# Target density of Sc2GaN3 (I4/mmm): scan over strain along [001] under uniaxial stress

At which strain along [001] under uniaxial stress does the density of Sc2GaN3 (I4/mmm) come to 5.27 g/cm³, within 0.01 g/cm³? Runs with PBEsol in VASP 6.6.1 were made to find out. Only the settings -4.5, -3, -1.5 and 0 % were available for the runs.

A first run at 0 % gave 5.21 g/cm³. The next setting, -1.5 %, was chosen on the side indicated by the fact that stretching a crystal usually lowers its density, as the value so far was too low. It gave 5.24 g/cm³. A linear estimate from the last two runs put the target at about -3.0 %. The run was made at -3 %, the nearest available, and gave 5.27 g/cm³. This was close enough to 5.27 g/cm³, and the search was closed after three runs.